Among 11 crystals that contain scandium, we look for a formation energy of -1.9818 eV/atom, to within 0.1000 eV/atom, running LDA in VASP for one candidate after another. From earlier calculations, each candidate has a known volume per atom:

```
candidate       structure  volume per atom (Å³)
Sc2AlN3              C2/m                10.069
Sc2CO               P-6m2                13.386
Sc2ZnO4            spinel                11.442
YScGa10Pt2           Pmmm                17.071
YScTa2O8               P2                11.596
YSc2Al2N5            I4mm                10.801
La2ScNbO7            Ama2                13.122
ScSb3Te5Se             Pm                29.398
YScGa10Ni2           Pmmm                15.770
ScAl6Ga3In2P12         P1                21.123
Sc2GaInO6           P-3m1                11.850
```

The choice is guided by earlier results for crystals that contain scandium: where the volume per atom is larger, the formation energy is mostly higher too. The first candidate is Sc2ZnO4, and its formation energy comes out as -3.2862 eV/atom. Below target, so the search moves to a larger volume per atom: YScGa10Pt2 at 17.071 Å³ gives -0.5859 eV/atom. From the last two results, a straight line points to a volume per atom near 14.161 Å³. Running Sc2CO, at 13.386 Å³, gives -1.9660 eV/atom. The search ends here, after three runs: this crystal meets the target, -1.9818 eV/atom.